At which biaxial strain in the (001) plane does the band gap of K4AlCuF8 (C2/m) reach 1.28 eV, to within 0.01 eV? We answer this with PBEsol+D3(BJ) calculations in SIESTA 5.4.2. All calculations start from structures relaxed with PBEsol. Keep in mind that runs can be done only at -3, -2, -1 and 0 %.

Starting at 0 %, we get 1.24 eV.

Starting from an extreme setting gave a value that is too low. That leaves settings on one side only, and the next run, with -2 %, gives 1.32 eV.

A straight line through the two latest results hits the target at about -1.0 %. The closest setting is -1 %, with a result of 1.28 eV.

The run at -1 % gives 1.28 eV, which meets the target of 1.28 eV. This took three runs.